The question here is at which biaxial strain in the (001) plane the strain normal to the plane of Li4CoCuO4 (P2/m) reaches 0.700 %, within 0.070 %. We answer it with PBE calculations in VASP 6.6.1. Keep in mind that runs are possible only at -1, -0.5, +0.5 and +1 %, and at no other setting.

First we try +1 %. The result is −0.695 %. The value so far is too low. We know that a crystal that is stretched in a plane usually gets thinner across it, so the next setting should be on the side this points to. That is +0.5 %, and it gives −0.347 %.

The linear estimate from the last two runs is about −1.00 %. We take −1 %, the nearest setting we have, which gives 0.737 %. Close enough, so no further runs are needed.